## Tuning the uniaxial stress of Pd3Bi2Se2 (C2/m) by strain along [001] under uniaxial stress

Goal: a uniaxial stress of 0.444 GPa for Pd3Bi2Se2 (C2/m), within 0.080 GPa, set by strain along [001] under uniaxial stress. All runs are r2SCAN calculations in VASP 6.6.1. Runs are possible only at -1.5, -0.75, +0.75 and +1.5 %.

The first run, at +1.5 %, gives 0.765 GPa. The value is too high. Since more stretching needs more tensile stress, the next run uses -0.75 %, which gives -0.430 GPa. From a straight line through the last two points, the target lies near +0.90 %. At +0.75 %, the nearest setting, the result is 0.391 GPa. That meets the target within the tolerance. The search stops here after three runs.

The following table summarizes each run in the sequence in which it was carried out.

\begin{tabular}{lr}
\hline
strain (\%) & uniaxial stress (GPa) \\
\hline
1.5 & 0.765 \\
-0.75 & -0.430 \\
0.75 & 0.391 \\
\hline
\end{tabular}